The aim was to find the strain along [111] under uniaxial stress for which the mean nearest-neighbour distance of InAs (zinc blende) equals 2.6459 Å within 0.0005 Å. All runs used r2SCAN in the unnamed plane-wave code. Calculations are available only at the following settings: -1, 0, +1 and +2 %.

We began at 0 %, which yields 2.6450 Å. It is known that stretching a crystal usually moves its atoms apart. As the value so far was too low, the search moved to +2 %, where the result was 2.6506 Å. Because the target lies between the values at 0 % and +2 %, an intermediate setting, +1 %, was tried. It gives 2.6475 Å. Neither 0 % nor +1 %, although adjacent and bracketing the target of 2.6459 Å, yields a result within the tolerance. The closest is obtained with 0 %, at 2.6450 Å. A linear estimate between the two results gives about +0.4 % for the point at which the target would be met.

For reference, all calculations are collected below in the sequence in which they were carried out.

```
strain (%)  mean nearest-neighbour distance (Å)
0                                        2.6450
2                                        2.6506
1                                        2.6475
```